Search for the shear strain between [100] and [010] that gives V2NiS4 (C2/m) a target mean nearest-neighbour distance

The question is at which shear strain between [100] and [010] the mean nearest-neighbour distance of V2NiS4 (C2/m) reaches 2.322 Å, within 0.001 Å. Calculations with PBE in VASP 6.6.1 answer it. Runs are possible only at the following settings: 0, +1.12, +2.25 and +3.38 %.

The search starts at 0 %. The result is 2.331 Å.

Step one took the extreme setting. The value came out too high. This leaves settings on a single side. +2.25 % is chosen next. The result is 2.320 Å.

The results at 0 % and +2.25 % enclose the target. So +1.12 %, which lies between them, is tried next. It gives 2.326 Å.

The settings +1.12 % and +2.25 % are neighbours in the range. The target of 2.322 Å lies between their results. Neither result is within the tolerance. The closer one is +2.25 %, with 2.320 Å. A straight line between the two results reaches the target at about +1.9 %.

All runs from this protocol are collected in the following table. They appear in the order of execution.

| strain (%) | mean nearest-neighbour distance (Å) |
|---|---|
| 0 | 2.331 |
| 2.25 | 2.320 |
| 1.12 | 2.326 |